Setting the band gap of TiGeO4 (F-43m) by varying the pressure

We ask at which pressure the band gap of TiGeO4 (F-43m) reaches 4.65 eV, within 0.01 eV. We answer this with PBEsol calculations in GPAW. Calculations are available only at 0, 1.5, 3, 4.5 and 6 GPa.

We start at 0 GPa. This gives 4.34 eV. The opening run, at an extreme setting, returns too low a value. This leaves settings on one side only. With 3 GPa, the result is 4.53 eV. A straight line through the last two runs reaches the target near 4.9 GPa. The nearest available setting is 4.5 GPa. It gives 4.61 eV. The last step went the right way but not far enough. We continue to 6 GPa. It gives 4.68 eV. Between 4.5 GPa and 6 GPa, two neighbouring settings, the result passes the target of 4.65 eV. Both results lie outside the tolerance. With 4.68 eV, 6 GPa is the closer of the two. The target would be reached at roughly 5.4 GPa on a straight line.